At which biaxial strain in the (001) plane does the effective electron mass of GeSe2 (Fdd2) reach 0.567 mₑ, within 0.010 mₑ? PBE calculations in VASP answer this. Runs can be done only at 0, +0.75, +1.5 and +2.25 %.

We start at 0 % and obtain 0.293 mₑ.

Since the first run, at an extreme setting, came out too low, the search can only move in one direction. +0.75 % is next and yields 0.297 mₑ.

The target is still not reached after a step in the right direction, so the next run is at +1.5 %: 0.299 mₑ.

The change helped but was not enough. At +2.25 %, further along, the result is 0.567 mₑ.

The result is close enough to 0.567 mₑ, and the search ends here.